Among 9 crystals that contain zirconium, I searched for one with a shear modulus of 96 GPa, to within 5 GPa, calculating candidates one by one with PET-MAD-S 1.6 in UPET.

Below is the volume per atom of each candidate, taken from earlier calculations.

| candidate | structure | volume per atom (Å³) |
|---|---|---|
| ZrHfN2 | P6_3/mmc | 11.928 |
| ZrTi3Si3Ge | Pm | 15.857 |
| BaZrO3 | cubic perovskite | 14.842 |
| Na2Zr3Cl8 | R3m | 23.901 |
| ZrTa5Au2 | P-4m2 | 18.140 |
| CsRbZrF6 | P-3m1 | 18.446 |
| ZrHf2Ti2N5 | I4/mmm | 11.048 |
| Zr5HfCN5 | Cm | 12.229 |
| Zr2Se3S | P2_1 | 23.151 |

I rely on a trend seen in earlier results for crystals that contain zirconium: those with a larger volume per atom mostly have a lower shear modulus.

For Zr2Se3S, the first candidate, I get 30 GPa. The result is too low. Next is ZrTa5Au2, whose volume per atom is smaller at 18.140 Å³, and it gives 54 GPa. The value falls short, so the next candidate is ZrTi3Si3Ge, with the smaller volume per atom of 15.857 Å³. I get 83 GPa. The last two results define a straight line that reaches the target at a volume per atom of about 14.834 Å³. Of the candidates not yet calculated, BaZrO3 (14.842 Å³) is closest, and its result is 99 GPa. That matches the target of 96 GPa, so the search ends here after four runs.